Which of these 12 crystals of three elements has an effective electron mass of 0.544 mₑ, within 0.060 mₑ? To find out, I calculate the effective electron mass for one candidate at a time with r2SCAN in VASP. Here is the minimum direct gap of each candidate, as known from earlier calculations:

```
candidate     structure  minimum direct gap (eV)
TiZnN2             P3m1                      1.6
Y2TeO2           I4/mmm                      2.8
YInS2               R3m                      2.2
YAl3O6               R3                      5.9
AlIn3N4              Pm                      0.7
Cd5SeS4            Imm2                      1.3
TaAlPt     half-Heusler                      0.8
ZrGeC2              R3m                      1.5
GaInO3             Pnma                      2.5
HfTiO4             C2/m                      3.8
Al2PN             P-4m2                      2.1
Sc5InN6            Cmmm                      0.9
```

Among crystals of three elements, a larger minimum direct gap has mostly gone with a larger effective electron mass in earlier results. That helped decide which candidate to try.

The first calculation, for Cd5SeS4, gave 0.138 mₑ.

Too low, so the search moved to a larger minimum direct gap. The next candidate, Al2PN with 2.1 eV, gave 0.337 mₑ.

From the two latest results, a straight line suggests a minimum direct gap of roughly 2.9 eV. Among the remaining candidates, Y2TeO2 is closest with 2.8 eV. Its result was 1.684 mₑ.

Drawing a straight line through the last two results, the target should lie near a minimum direct gap of 2.2 eV. The closest remaining candidate is YInS2 (2.2 eV), which gave 0.579 mₑ.

Since that is close enough to 0.544 mₑ, this crystal is the one the search was meant to find, and the search ends after four runs.